Among 11 strontium-doped crystals that contain oxygen, which one has a change in volume per atom of 1.17 %, within 0.20 %? r2SCAN calculations in the unnamed plane-wave code are run for one candidate at a time.

Earlier calculations give the distance to the site's neighbours of each candidate:

\begin{tabular}{lrrr}
\hline
candidate & crystal structure & defect & mean distance to neighbours (Å) \\
\hline
K3TaO8 & I-42m & Sr-doped, cell of 24 atoms & 2.52 \\
LaN3O6 & R3m & Sr-doped, cell of 50 atoms & 2.66 \\
BaCaTi2O6 & Amm2 & Sr-doped, cell of 40 atoms & 2.79 \\
KNbO3 & P4mm & Sr-doped, cell of 40 atoms & 2.78 \\
LiLa2FeO6 & R-3 & Sr-doped, cell of 40 atoms & 2.68 \\
BaTiO3 & P4mm & Sr-doped, cell of 40 atoms & 2.80 \\
Y3TaO7 & Cmcm & Sr-doped, cell of 44 atoms & 2.60 \\
BaNb4O6 & P4/mmm & Sr-doped, cell of 44 atoms & 2.88 \\
Y2Si2O7 & C2/m & Sr-doped, cell of 33 atoms & 2.53 \\
TiO2 & P4\_2/mnm & Sr-doped, cell of 48 atoms & 2.34 \\
BaCaW2O8 & I-4 & Sr-doped, cell of 48 atoms & 2.64 \\
\hline
\end{tabular}

For strontium-doped crystals that contain oxygen, earlier results indicate that the change in volume per atom is mostly smaller where the distance to the site's neighbours is larger. The search uses this to decide which candidate to try.

Sr-doped LiLa2FeO6 is calculated first. It gives -0.12 %.

That is too low. So the next candidate has a smaller distance to the site's neighbours: Sr-doped Y3TaO7, with 2.60 Å. It gives 1.25 %.

This crystal meets the target. Done.